Target: a transverse strain of 0.233 % ± 0.040 % for BaSrCu2O4 (Amm2). Setting varied: strain along [100] under uniaxial stress. Method: MACE-MPA-0 in MACE. Runs are available only at -1.6, -0.8, +0.8 and +1.6 %.

Run 1 at +1.6 %: −0.412 %.

Because a crystal that is stretched in one direction usually shrinks across it, a value that is too low calls for a move toward −0.8 %. That run gives 0.220 %.

This meets the target of 0.233 % within the allowed deviation. No further runs are needed.